The aim is to find the share of Se replaced by Te at which the lattice parameter b of ZrSeS (single layer) reaches 6.53 Å, within 0.01 Å. Calculations with r2SCAN in VASP 6.6.1 are used to answer this. Runs can be performed at 0, 25, 50 and 75 %, and at no settings in between.

Starting from 0 %, the first result is 6.49 Å. The opening run sat at one end of the available settings, and the value it produced was too low. The remaining candidates all lie on one side, so 25 % comes next. Its result is 6.53 Å. That value is close enough to the target of 6.53 Å, and no further runs are needed.